At which pressure does the lattice parameter c of HfSi3GeSnN8 (Pm) reach 7.892 Å, within 0.008 Å? We answer this with PET-MAD-S 1.6 calculations in UPET. Only the settings 0, 1.5, 3, 4.5 and 6 GPa can be used.

The search begins at 4.5 GPa, which gives 7.853 Å. The current result is too low. It is known that pressure usually shortens the lattice parameters. This points to 3 GPa, which gives 7.892 Å. This is within the tolerance, so the search ends.